Among 11 crystals of the CdI2 type, we look for one whose Fermi velocity is 5.374 ×10⁵ m/s, allowing 0.200 ×10⁵ m/s. Each candidate's Fermi velocity is calculated in turn using LDA in FLEUR MaX-R8.1. Before these calculations, the structures were relaxed with rev-vdW-DF2, which is not the method used for the values themselves.

The following list gives the known mean atomic mass for all candidates.

```
candidate  mean atomic mass (u)
TaSe2                     113.0
CrSe2                      70.0
PtSe2                     117.7
CoTe2                     104.7
WSe2                      113.9
TiSe2                      68.6
CrS2                       38.7
PdSe2                      88.1
FeI2                      103.2
GeSe2                      76.9
FeBr2                      71.9
```

Earlier results for crystals of the CdI2 type show that those with a higher mean atomic mass mostly have a higher Fermi velocity, and we use this to guide the choice of the next candidate. GeSe2 is calculated first, and its Fermi velocity is 3.391 ×10⁵ m/s. That is too low, so the next candidate should have a higher mean atomic mass: CoTe2, with 104.7 u, which gives 5.506 ×10⁵ m/s. The search is thus finished after two runs, since this crystal is the one we set out to find.